Setting the pressure of CdTe (zinc blende) by volume per atom

At which volume per atom does the pressure of CdTe (zinc blende) reach 5.4 GPa, within 0.6 GPa? Calculations with BLYP in the unnamed code answer this question. At present, runs can be set up at 30.947, 32.264, 32.922, 34.897, 37.118 and 38.665 Å³ only.

At 30.947 Å³, the first run gives 11.1 GPa.

Because a smaller volume means a higher pressure, a value that is too high calls for a move toward 32.264 Å³. The run there gives 8.2 GPa.

Drawing a straight line through the last two results puts the target near 33.54 Å³, so the next run is at 32.922 Å³. It gives 6.9 GPa.

At 37.118 Å³, beyond the last setting in the same direction, the result is 1.3 GPa.

The last two runs, joined by a straight line, point to about 34.05 Å³. Taking the nearest setting, 34.897 Å³, gives 3.8 GPa.

Here no available setting meets the tolerance. The target of 5.4 GPa falls between the results for the adjacent settings 32.922 Å³ and 34.897 Å³. The closest result is 6.9 GPa, from 32.922 Å³. On a straight line between the two, the target would lie at about 33.88 Å³.

For reference, the complete set of runs is tabulated here in chronological order.

```
volume per atom (Å³)  pressure (GPa)
30.947                          11.1
32.264                           8.2
32.922                           6.9
37.118                           1.3
34.897                           3.8
```